### Pressure required for a target change in volume per atom of BaMnSb2 (I4/mmm)

At which pressure does the change in volume per atom of BaMnSb2 (I4/mmm) reach -2.10 %, within 0.30 %? Calculations with PBEsol in Quantum ESPRESSO answer this. The choice of setting is restricted to 1, 2, 3 and 4 GPa.

Starting at 2 GPa gives -4.14 %.

This is too low, and one run does not show which way to go, so a second run follows at 1 GPa. It gives -2.19 %. This meets the target within the tolerance, and no further runs are needed.